Let's search 10 crystals of space group P3m1 for one whose density of states near the Fermi level comes to 0.432 states/eV per atom, within 0.020 states/eV per atom, calculating one candidate at a time with PBEsol in VASP.

Earlier calculations have the volume per atom for all the candidates, listed below.

```
candidate   volume per atom (Å³)
SnPbSeS                     26.8
Al2BSb2As                   24.0
Ga3BP2N2                    14.0
TiPb2C3                     16.1
SiGeSn2                     27.7
MnFe2CoGe2                  11.3
VW3CN3                       9.8
InNiAuSn                    19.2
CoNiRu                      11.5
AgPdSnSb                    21.4
```

So for crystals of space group P3m1, earlier results say the volume per atom and the density of states near the Fermi level mostly move in opposite directions. A larger volume per atom tends to mean a lower density of states near the Fermi level, and we pick on that basis.

1. The search opens with Ga3BP2N2, with a density of states near the Fermi level of 0.117 states/eV per atom.
2. This undershoots. The search turns to VW3CN3, whose volume per atom is smaller at 9.8 Å³. The result is 0.433 states/eV per atom.

That matches 0.432 states/eV per atom, so the search ends here after two runs.